We want to find, among 13 crystals of three elements, a crystal with a minimum direct gap of 2.73 eV, allowing 0.20 eV either way. The minimum direct gap is calculated one candidate after another with r2SCAN in VASP. Before these calculations, the structures were relaxed with PBE, a different method. For each candidate we already know the mean atomic mass, as shown in the following table.

\begin{tabular}{lrr}
\hline
candidate & structure & mean atomic mass (u) \\
\hline
TaBiO4 & I4\_1/amd & 75.65 \\
PbGeO3 & R32 & 65.57 \\
MgCuP & Pnma & 39.61 \\
ZrMnO3 & R3c & 38.83 \\
RbBH4 & F-43m & 16.72 \\
ZnSiO3 & Ibam & 28.29 \\
LiAuS2 & C2/c & 67.01 \\
SiGeO4 & Ima2 & 27.45 \\
MgZnO2 & Pmc2\_1 & 30.42 \\
Y3AlO6 & R3 & 38.97 \\
Hf2GeO6 & C222 & 58.40 \\
GaAlN2 & P4/mmm & 31.18 \\
Ge2Se3S & C2 & 69.04 \\
\hline
\end{tabular}

For crystals of three elements, earlier results indicate that mean atomic mass and minimum direct gap mostly run against each other. A higher mean atomic mass tends to mean a smaller value of minimum direct gap, and we let this steer the search.

For MgCuP, our first candidate, the result is 1.02 eV. The value lies below the target, so the next candidate should have a lower mean atomic mass. We take RbBH4, with 16.72 u, and obtain 6.62 eV. A straight line through the last two results puts the target at a mean atomic mass of about 32.62 u. Of the candidates left, GaAlN2 comes nearest with 31.18 u, and it gives 2.60 eV. This crystal is therefore the one we were looking for.